The aim is to find the thickness of a film with (110) faces at which the surface energy of CdSe (rock salt) reaches 0.553 J/m², within 0.003 J/m². This is determined by calculations with PBEsol in Quantum ESPRESSO. Only the settings 4, 8, 12 and 16 Å can be used for the runs.

Starting at 8 Å gave 0.520 J/m².

A value below the target was obtained, and one run alone gives no direction, so 12 Å was tried next, with the result 0.554 J/m². With this result inside the tolerance, the search was concluded after two runs.